The question here is at which strain along [110] under uniaxial stress the volume per atom of Si (diamond) comes to 20.655 Å³, to within 0.020 Å³. Calculations with SCC-DFTB in DFTB+ are used to find it. Keep in mind that runs are possible at 0, +1.5, +3 and +4.5 % and at no other settings.

At 0 %, the first calculation yields 20.341 Å³.
The result is too low. Physics helps with the next choice here: stretching a crystal usually gives it more volume. Following this, we move to +3 %, which gives 20.667 Å³.
Since this falls within the tolerance, the search ends after two runs.